The density we want: a search through crystals of space group P-1

You want to know which of 12 crystals of space group P-1 comes to a density of 7.467 g/cm³, give or take 0.200 g/cm³. I work through them one at a time with MACE-MPA-0 in MACE 0.3.16.

I start from the known mean atomic mass of the candidates, listed here.

| candidate | mean atomic mass (u) |
|---|---|
| CuPbF6 | 48.1 |
| MgZnH4Se2O10 | 22.9 |
| Li4SnO4 | 23.4 |
| HfSiGe2O8 | 40.0 |
| SrCaMg2O8 | 25.4 |
| NaLiAg8Cl10 | 62.4 |
| Hf3SnO8 | 65.2 |
| Nb2RuWO8 | 49.9 |
| Li4SiO4 | 13.3 |
| Li4GeO4 | 18.3 |
| Rb4SnO4 | 58.3 |
| CoCuP4 | 41.1 |

Earlier results for crystals of space group P-1 show that those with a higher mean atomic mass mostly have a higher density, and I use that to guide the choice.

First comes Li4GeO4. Its density is 2.939 g/cm³. The result falls short, so a crystal with a higher mean atomic mass comes next. For Hf3SnO8 (65.2 u) I get 7.622 g/cm³. This meets the target 7.467 g/cm³ within the tolerance, and the search ends with this crystal.